This search looks for a minimum direct gap of 4.2 eV, within 0.2 eV, among 11 crystals with the zinc-blende structure, calculating one candidate at a time with HSE06@PBE in GPAW. Structures come from a prior relaxation with PBEsol. The table lists the known mean atomic mass of each candidate.

| candidate | mean atomic mass (u) |
|---|---|
| MgO | 20 |
| BeO | 13 |
| CdSe | 96 |
| BP | 21 |
| PbSe | 143 |
| GaSb | 96 |
| AlN | 20 |
| CsCl | 84 |
| BAs | 43 |
| GaN | 42 |
| CaTe | 84 |

Among crystals with the zinc-blende structure, earlier results link a higher mean atomic mass to a smaller minimum direct gap in most cases. The search uses this.

First calculated is BeO: 9.5 eV. Above the target. Next is CdSe, whose mean atomic mass is higher at 96 u, giving 1.4 eV. Since the result lies below the target, BAs comes next, with a lower mean atomic mass of 43 u. Its value is 4.1 eV. This crystal is the one sought, and the search ends.